**Screening crystals that contain niobium for a target formation energy**

Target: a formation energy of -2.3584 eV/atom, within 0.1000 eV/atom, among 14 crystals that contain niobium. Candidates are calculated sequentially with PBEsol in VASP.

The candidates and their mean nearest-neighbour distance, as found in earlier calculations, are as follows.

| candidate | mean nearest-neighbour distance (Å) |
|---|---|
| TaNb2P3 (Cm) | 2.52 |
| Ta5Nb (Pmm2) | 2.69 |
| Ta3Nb2N5 (Cm) | 2.21 |
| NbMn2FeO6 (R3) | 1.97 |
| TiNb2WO8 (Pm) | 1.98 |
| ScNbO2 (R-3m) | 2.17 |
| Hf3TiNb2N6 (P-3m1) | 2.20 |
| HfNb2N3 (C2/m) | 2.18 |
| TiNbVWO8 (Pmmm) | 1.97 |
| Nb2O5 (Cmcm) | 1.87 |
| NbWMo2 (Heusler) | 2.74 |
| Ba2NbAlO6 (Fm-3m) | 2.14 |
| ZrNb2N3 (I4/mmm) | 2.18 |
| Zr2HfNbO8 (Pmm2) | 2.06 |

The choice of candidate is guided by earlier results for crystals that contain niobium: in these, the mean nearest-neighbour distance and formation energy mostly rise together, so a larger mean nearest-neighbour distance points to a higher formation energy. First, TiNb2WO8 is calculated, giving -2.5874 eV/atom. The result lies below the target. We therefore move to a larger mean nearest-neighbour distance and try Ba2NbAlO6 (2.14 Å), which gives -3.1075 eV/atom. Unexpectedly, Ba2NbAlO6 moves the result away from the target, indicating that more than the mean nearest-neighbour distance is at work. Further candidates are therefore calculated. Since the value is too low, Ta3Nb2N5 is tried next because of its larger mean nearest-neighbour distance of 2.21 Å. Its result is -1.3692 eV/atom. A linear estimate from the last two results suggests a mean nearest-neighbour distance of roughly 2.17 Å. The nearest remaining candidate is ScNbO2, at 2.17 Å, which yields -2.3428 eV/atom. With this result inside the tolerance, the crystal sought has been found.